This search targets a mean nearest-neighbour distance of 2.016 Å, within 0.001 Å, for MgZnO2 (P-6m2). The variable is the strain along [0001] under uniaxial stress, and revPBE+D3(BJ) calculations in SIESTA supply each value. We restrict the runs to -0.8, 0, +0.8 and +1.6 %, and no intermediate settings are computed.

A first run at 0 % returns 2.020 Å. We need a second point to find the direction, as the result is too high. At +0.8 %, the calculation yields 2.016 Å. At +0.8 % the calculation yields 2.016 Å, close enough to 2.016 Å, so two runs suffice.